## Determination of the strain along [100] under uniaxial stress at which Ta3NbO10 (P1) attains a prescribed uniaxial stress

Runs at different values of the strain along [100] under uniaxial stress were performed with PET-OMat-S+D3(BJ) in UPET in order to bring the uniaxial stress of Ta3NbO10 (P1) to -4.7 GPa, within 0.5 GPa. Runs are possible at -3, -1.5, +1.5 and +3 % only, and no other settings were considered.

Starting at +3 %, the calculation yields 4.7 GPa. Because more stretching needs more tensile stress, and the current value is too high, the search was moved to -1.5 %. There, -2.3 GPa was obtained.

The straight line through the two latest values crosses the target at roughly -3.0 %. Accordingly, -3 % is chosen as the nearest available setting, and -4.7 GPa is obtained. Since the deviation from -4.7 GPa is within the tolerance, this setting was accepted and the search was terminated after three runs.